The thickness of a film with (110) faces is adjusted until the electron affinity of AlAs (zinc blende) lies within 0.030 eV of 4.288 eV. Each run uses r2SCAN as implemented in GPAW 26.7.0. Each calculation must use one of the settings 6, 10, 14.1 and 18.1 Å. Settings outside this list are not available.

The search begins at 10 Å, which gives 4.440 eV.

The result lies above the target. To find the direction, a second run follows at 14.1 Å, giving 4.386 eV.

The target has not yet been reached in this direction. Continuing to 18.1 Å gives 4.287 eV.

The result meets the target of 4.288 eV within the tolerance. No further run is needed, and the search ends after three runs.